# Which of the crystals of space group I-4m2 that contain selenium has the wanted minimum optical phonon frequency?

We looked for a crystal among 12 crystals of space group I-4m2 that contain selenium whose minimum optical phonon frequency is 22.2 cm⁻¹, with a tolerance of 2.0 cm⁻¹. Each candidate was calculated in turn with PET-MAD-S 1.6 in UPET 0.3.1. We start from the bulk moduli of the candidates, which were calculated before:

```
candidate,bulk modulus (GPa)
Zn3Be2Se4S,69.2
Mg3Be2Se4S,58.3
Cd4HgSe5,47.7
MgCu2SeS2,71.8
Sc2SnSe4,57.3
In2AgBiSe2,42.7
MgHg4Se5,46.2
MgZn4Te3Se2,49.5
ZnHg4Se5,49.1
Zn3Be2SeS4,79.6
Hg5TeSe4,44.2
Mg2Zn3SeS4,64.9
```

Earlier results for crystals of space group I-4m2 that contain selenium show that those with a higher bulk modulus mostly have a higher minimum optical phonon frequency. We used this to guide which candidate to try.

The first candidate is Zn3Be2Se4S, and its minimum optical phonon frequency comes out as 61.7 cm⁻¹. This is higher than we want, so we went to Cd4HgSe5, whose bulk modulus of 47.7 GPa is lower. We get 22.2 cm⁻¹. This crystal fits the target of 22.2 cm⁻¹, and the search ends after two runs.